## Pressure needed for a target lattice parameter b of GaInSbAs (Cm)

Task: set the pressure so that the lattice parameter b of GaInSbAs (Cm) is 4.302 Å, within 0.003 Å. Method: PBEsol. Program: VASP. Only the settings 0, 0.5, 1, 1.5 and 2 GPa can be computed.

First run at 0 GPa. Result: 4.314 Å. The value is too high. We know that pressure usually shortens the lattice parameters. So we move to 1 GPa. The result is 4.287 Å. A straight line through the last two runs reaches the target at about 0.44 GPa. The nearest available setting is 0.5 GPa. It gives 4.300 Å. The result is close enough to the target. No further run is needed.

The runs are collected in the table below. The order is that of execution.

```
pressure (GPa),b (Å)
0,4.314
1,4.287
0.5,4.300
```